### Searching over thickness of a film with (11-20) faces for a target mean nearest-neighbour distance in NiPt (WC type)

The aim here is to find the thickness of a film with (11-20) faces that gives NiPt (WC type) a mean nearest-neighbour distance of 2.469 Å, within 0.001 Å. I ran the calculations with PBEsol in VASP 6.6.1. The settings are limited to 5.4, 6.7, 8 and 9.4 Å, so any run has to use one of them.

The search began at 9.4 Å, with a result of 2.490 Å. My first run used a setting at one end of the available range, and its value was already too high. That left only the settings on one side, so I ran 8 Å next, which gave 2.477 Å. Closer, but not yet there. Going further, to 6.7 Å, gave 2.469 Å. Since this lies within the tolerance, no further runs were needed. The search took three runs in total.